### Finding the share of Si replaced by Sn at which TiSi3O8 (P3m1) reaches a target lattice parameter a

At which share of Si replaced by Sn the lattice parameter a of TiSi3O8 (P3m1) comes to 6.156 Å, within 0.040 Å, is settled here by calculations with PBEsol in VASP. Only the settings 0, 33.3, 66.7 and 100 % were available for the runs.

A first run is made at 33.3 % and gives 5.675 Å. This is too low, and a single run does not show which way to go, so a second run is made at 66.7 %. It gives 5.879 Å. Still short of the target after a step in the right direction, the search goes on to 100 %. The result is 6.172 Å. The tolerance is satisfied at this point, which concludes the search.